**Finding the biaxial strain in the (0001) plane that gives Ti2TaW3 (P3m1) a chosen volume per atom**

Using EAM in LAMMPS 22 Jul 2025, we determine the biaxial strain in the (0001) plane at which Ti2TaW3 (P3m1) attains a volume per atom of 16.73 Å³, to within 0.03 Å³. We compute this quantity only at -0.8, 0, +0.8 and +1.6 %.

A first calculation at 0 % gives 16.93 Å³. Because stretching a crystal usually gives it more volume and the present value is too high, we choose −0.8 % as the next setting. It gives 16.74 Å³. This run satisfies the tolerance and completes the search.